The question was which of 9 crystals of space group P-31m would reach a mean nearest-neighbour distance of 2.4116 Å, to within 0.0300 Å. To answer it, the mean nearest-neighbour distance was calculated for one candidate after another with r2SCAN+rVV10, using VASP.

Before the search began, the mean atomic mass of each candidate was known. It is given below.

```
candidate	mean atomic mass (u)
TlGeTe3	132.0
GaGeTe3	105.0
Pt2SnS6	77.9
InGeTe3	114.0
HgAs2O6	49.6
AlGeTe3	96.5
PbAs2O6	50.3
TiMo2S6	48.0
BiI3	147.4
```

The choice was guided by earlier results for crystals of space group P-31m, in which a higher mean atomic mass was mostly found together with a larger mean nearest-neighbour distance.

For the first candidate, InGeTe3, the mean nearest-neighbour distance was 2.6318 Å. Since the result was above the target, I moved to a lower mean atomic mass and took AlGeTe3 (96.5 u). This gave 2.5935 Å. The value was too high. The next candidate therefore had a lower mean atomic mass: Pt2SnS6, with 77.9 u, which gave 2.4117 Å. This crystal was therefore the one sought, found after three runs.